Aim: to find the share of Si replaced by Sn at which the lattice parameter a of SiGe (wurtzite) reaches 4.2632 Å, within 0.0100 Å. Method: LDA calculations in VASP. No setting other than 0, 33.3, 50, 83.3 and 100 % can be used in the runs.

First setting: 0 %. Result: 3.8903 Å.

Since the result at the extreme setting was already too low, the search continues on the one remaining side with 50 %, which gives 4.0787 Å.

On a linear estimate the target lies at about 99 %. Of the settings available, 100 % is nearest. It gives 4.2887 Å.

Since the target falls between the values at 50 % and 100 %, 83.3 % is chosen next and yields 4.2174 Å.

At this point the search stops without success. The results for the adjacent settings 83.3 % and 100 % lie on either side of the target of 4.2632 Å, but neither is within the tolerance. Setting 100 % is the closer, with 4.2887 Å. Drawing a straight line between the two results gives about 94 % for the target.

The runs described above are listed below in the order in which they were carried out.

```
share replaced (%)   a (Å)
0                   3.8903
50                  4.0787
100                 4.2887
83.3                4.2174
```